# Matching a set Fermi velocity among crystals of the CdI2 type

Using PBEsol in VASP, candidates from 11 crystals of the CdI2 type are calculated in turn to find a Fermi velocity of 4.771 ×10⁵ m/s, within 0.300 ×10⁵ m/s.

Known mean nearest-neighbour distance of the candidates, taken from earlier calculations:

| candidate | mean nearest-neighbour distance (Å) |
|---|---|
| LiSi2 | 2.487 |
| Ti2Se | 2.570 |
| IrRu2 | 2.645 |
| CaSi2 | 2.589 |
| W2N | 2.159 |
| In2Ag | 2.872 |
| V2N | 1.978 |
| Al2Cd | 2.865 |
| In2Cu | 2.691 |
| In2Au | 2.817 |
| TiTe2 | 2.744 |

The choice follows earlier results for crystals of the CdI2 type: those with a larger mean nearest-neighbour distance mostly have a higher Fermi velocity as well.

V2N is calculated first and gives 4.037 ×10⁵ m/s.

Since the value is too low, W2N is tried next for its larger mean nearest-neighbour distance of 2.159 Å. It gives 4.572 ×10⁵ m/s.

The search ends here, with this crystal as the answer.